A search was made for the strain along [0001] under uniaxial stress at which the density of Mg4ZnHgAs4 (P3m1) equals 5.461 g/cm³ to within 0.006 g/cm³, using PBEsol as implemented in VASP 6.6.1. Calculations are available only at -4.5, -3, -1.5 and 0 %, so the search is confined to these settings.

The first calculation, at 0 %, gives 5.335 g/cm³. It is known that stretching a crystal usually lowers its density. As the result so far was too low, the search continued with -1.5 %, yielding 5.379 g/cm³.

According to a linear estimate from the last two runs, the target lies near -4.3 %. At -4.5 %, the nearest setting available, the calculation yields 5.459 g/cm³. That result falls within the tolerance, which brought the search to an end.